The mean nearest-neighbour distance of ReWO6 (P4/mmm) should come to 1.8812 Å, within 0.0010 Å. I search over the pressure, with PBE in VASP 6.6.1. The available settings are 0, 3, 6 and 9 GPa, and nothing in between.

At 3 GPa the result is 1.8883 Å. Current result: too high. Because pressure usually brings the atoms closer together, the next setting is 6 GPa. It gives 1.8812 Å. That is within the tolerance, so I stop here.